Among 13 single layers, which one has a minimum direct gap equal to 2.406 eV, to within 0.070 eV? We answer this by calculating the minimum direct gap of candidates in turn, using LDA in SIESTA 5.4.2.

From earlier calculations, the mean nearest-neighbour distance of each candidate is already known, as listed below.

```
candidate,mean nearest-neighbour distance (Å)
GaGeTe,2.496
GeSe,2.539
Sb2TeSeS,2.848
ZnSnBr6,2.593
ZrSeS2,2.412
GaBiTeSe2,2.754
Ga2SeS,2.388
GaIn3S4,2.439
MoTeS,2.510
CdSn5O6,2.176
LiIO4,1.854
In2Te5,2.807
Ga6Se5S,2.411
```

Earlier results for single layers show that those with a larger mean nearest-neighbour distance mostly have a smaller minimum direct gap. We use this to guide the choice. For the first candidate, ZnSnBr6, we obtain a minimum direct gap of 1.850 eV. Too low, so a smaller mean nearest-neighbour distance is wanted. We take Ga2SeS (2.388 Å), which yields 2.487 eV. From a linear estimate, a mean nearest-neighbour distance of about 2.414 Å should hit the target. Of the remaining crystals, ZrSeS2 is closest at 2.412 Å, and its result is 0.649 eV. Since the value is too low, we choose Ga6Se5S, with a smaller mean nearest-neighbour distance of 2.411 Å, and obtain 2.380 eV. That matches the target of 2.406 eV, so this crystal is the one sought.